Target: a density of 7.01 g/cm³ ± 0.01 g/cm³ for LuYAl2O6 (P4/mmm), by adjusting the pressure. Calculations: SevenNet-0, SevenNet. Settings available for runs: 0, 1.5, 3, 4.5 and 6 GPa. Intermediate values are not covered.

The search begins at 4.5 GPa, with a result of 6.96 g/cm³.

Pressure raises the density. With the value so far too low, the search continues at 6 GPa, which yields 7.01 g/cm³. This meets the target of 7.01 g/cm³ within tolerance, and the search ends after two runs in total.